We sought the crystal among 9 crystals that contain gallium whose formation energy is -0.527 eV/atom, within 0.050 eV/atom. The formation energy was calculated for one candidate at a time with PBEsol in VASP 6.6.1.

Earlier calculations provide the volume per atom for every candidate. These values are given in the following table.

<table>
<tr><th>candidate</th><th>volume per atom (Å³)</th></tr>
<tr><td>ScGaIn2N4 (Pm)</td><td>14.1</td></tr>
<tr><td>Ga6In6SbAs2P9 (Pm)</td><td>23.7</td></tr>
<tr><td>Ga2InSb3 (Imm2)</td><td>30.5</td></tr>
<tr><td>ScGa3O6 (R32)</td><td>10.2</td></tr>
<tr><td>Sc2Al2GaAs5 (Imm2)</td><td>24.7</td></tr>
<tr><td>Al3Ga2In2Sb7 (I-4m2)</td><td>30.5</td></tr>
<tr><td>AlGa2In3As6 (P1)</td><td>25.3</td></tr>
<tr><td>GaIn3AsP3 (Amm2)</td><td>24.7</td></tr>
<tr><td>GaHgO2 (P6_3/mmc)</td><td>13.1</td></tr>
</table>

The search is guided by a trend seen in earlier results for crystals that contain gallium. In these, a larger volume per atom is mostly accompanied by a higher formation energy.

The first candidate was GaIn3AsP3, with a formation energy of -0.231 eV/atom. The last result exceeded the target. We therefore moved to a smaller volume per atom and calculated ScGaIn2N4 (14.1 Å³), obtaining -0.560 eV/atom. It is therefore the crystal that was looked for. The search required two runs.